AlGaInP3 (Cm): the pressure that gives a chosen electronic permittivity

This section asks which pressure gives AlGaInP3 (Cm) an electronic permittivity of 9.742, within 0.020, and answers it with PBE calculations in VASP 6.6.1. Calculations can be done at 0, 1, 2 and 4 GPa and at no other setting.

Starting at 0 GPa, the result is 9.921. A value that is too high at the outermost setting leaves a single direction open. The search therefore continues with 1 GPa and obtains 9.822. By a linear estimate from the last two runs, the target lies at about 1.8 GPa. The next run is at 2 GPa, the nearest available setting, and gives 9.738. This is within the tolerance, and the search ends.